Search over pressure for a target volume per atom of MnFe6Co (Pmm2)

Which pressure gives MnFe6Co (Pmm2) a volume per atom of 9.744 Å³, within 0.020 Å³? Runs with PBEsol in VASP settle it. Runs can be done only at 0, 4, 8, 12 and 16 GPa.

The first run, at 0 GPa, gives 9.851 Å³. The current result is too high. Because pressure lowers the volume per atom, the step goes to 8 GPa. It gives 9.619 Å³. The linear estimate from the last two runs is about 3.7 GPa, so the next run is at 4 GPa, the closest available setting: 9.731 Å³. The result is close enough to 9.744 Å³, and the search ends here.

The following table gives every run described above, listed in the order of execution.

```
pressure (GPa)	volume per atom (Å³)
0	9.851
8	9.619
4	9.731
```